At what strain along [0001] under uniaxial stress is the density of MnCo (WC type) equal to 9.67 g/cm³, within 0.02 g/cm³? LDA calculations in Quantum ESPRESSO give the answer. Runs are possible only at the following settings: -3, -1.5, 0, +1.5 and +3 %.

The first run, at -1.5 %, gives 9.77 g/cm³. 0 % comes next, because stretching a crystal usually lowers its density and the value so far is too high. It gives 9.70 g/cm³.

Still short of the target after a step in the right direction. At +3 % the result is 9.53 g/cm³. The results at 0 % and +3 % bracket the target. At +1.5 %, between the two, the result is 9.62 g/cm³. Between 0 % and +1.5 % the result crosses 9.67 g/cm³, yet neither setting lands within the tolerance. No setting in between is available. The nearest result is 9.70 g/cm³, from 0 %. Interpolating linearly gives about +0.6 %.